Calculations with PBEsol in VASP 6.6.1 are used to find at which biaxial strain in the (001) plane the density of states near the Fermi level of Mn2CoNi (P2/m) equals 1.564 states/eV per atom, within 0.010 states/eV per atom. Calculations are available only at -2.4, -1.2, 0, +1.2 and +2.4 %.

The calculation at 0 %, the first in the series, gives 1.623 states/eV per atom. This is above the target. One run does not show which way to go, so a second run is made at +2.4 %. It gives 1.763 states/eV per atom.

Drawing a straight line through the last two results puts the target near -1.0 %. The run is made at -1.2 %, the nearest available setting, and gives 1.564 states/eV per atom. The target is reached within the tolerance, and the search finishes here.